### Target density among crystals that contain titanium

To identify which of 11 crystals that contain titanium has a density of 5.203 g/cm³, within 0.200 g/cm³, candidates are calculated singly with PET-OMat-S in UPET. The mean atomic mass of each candidate is already known and is listed below.

```
candidate   structure  mean atomic mass (u)
TiAl2W3C2        P3m1                  84.7
TiRu4Mo3         Cmmm                  92.5
TiIrSi2        P2_1/m                  74.1
TiNb2N3        I4/mmm                  45.9
Ti2SiC           R-3m                  34.0
TiGa2Ag         I-4m2                  73.8
TiAl2CoPt2       Amm2                  91.8
TiWAs2           Imm2                  95.4
Cs2BaTiS4       P-3m1                  72.4
Ti3GeC2      P6_3/mmc                  40.0
Ti6NbCrC4       P-6m2                  40.0
```

The choice of candidates follows a trend seen in earlier results for crystals that contain titanium, where a higher mean atomic mass mostly goes with a higher density.

1. First, TiWAs2 is calculated. Its density is 9.519 g/cm³.
2. Too high. Moving to a lower mean atomic mass, the next candidate is TiNb2N3 (45.9 u), with a result of 7.176 g/cm³.
3. The result is too high. The next candidate, Ti2SiC, has a lower mean atomic mass (34.0 u) and gives 4.304 g/cm³.
4. Too low. Moving to a higher mean atomic mass, the next candidate is Ti3GeC2 (40.0 u), with a result of 5.358 g/cm³.

The search ends here, since this crystal meets the target within the tolerance.